# Biaxial strain in the (001) plane needed for a chosen minimum direct gap in Lu2Si2O7 (C2/m)

This search finds the biaxial strain in the (001) plane for which the minimum direct gap of Lu2Si2O7 (C2/m) equals 6.40 eV within 0.02 eV. Calculations: HSE06@PBE, GPAW 26.7.0. The relaxed structures come from PBE. The search is limited to 0, +1, +2 and +3 %. Runs at other settings are not possible.

A first calculation at 0 % returns 6.62 eV.

The first run used an end setting and gave a value that was too high. Only settings on one side remain. The next is +2 %, which gives 6.40 eV.

The value is close enough. The search ends after two runs.